Runs in VASP with LDA are used to find the pressure at which the effective hole mass of YGaIn2N4 (Pm) comes to 1.91 mₑ, to within 0.01 mₑ. The structures had been relaxed beforehand with r2SCAN. The choice is restricted to 0, 1.5, 3 and 6 GPa.

Starting at 0 GPa, the value comes out at 1.95 mₑ.

The first run used the setting at one end of the range, and its value was too high. Only settings on one side remain, so 3 GPa is next. It gives 1.86 mₑ.

The last two runs, joined by a straight line, point to about 1.3 GPa. The run is made at 1.5 GPa, the nearest setting, and gives 1.91 mₑ.

This is close enough, and the search ends.